# On the biaxial strain in the (001) plane required for a given volume per atom in Al3InAs3N (Cm)

At which biaxial strain in the (001) plane does the volume per atom of Al3InAs3N (Cm) reach 21.435 Å³, within 0.010 Å³? This was determined by CHGNet 0.3.0 calculations in the chgnet package. Only the following settings can be computed: 0, +1, +2 and +3 %.

The value obtained at 0 %, the starting point, is 21.294 Å³. The result up to this point is too low. Given that stretching a crystal usually gives it more volume, the setting +1 % is taken next, and it gives 21.343 Å³. From a linear estimate based on the last two runs, about +2.9 % is expected to give the target. The calculation is therefore run at +3 % and returns 21.514 Å³. A linear estimate from the last two results places the target near +2.1 %, so the next run is made at +2 %, yielding 21.438 Å³. As this lies within the tolerance around the target value, 21.435 Å³, the search stops here after four runs.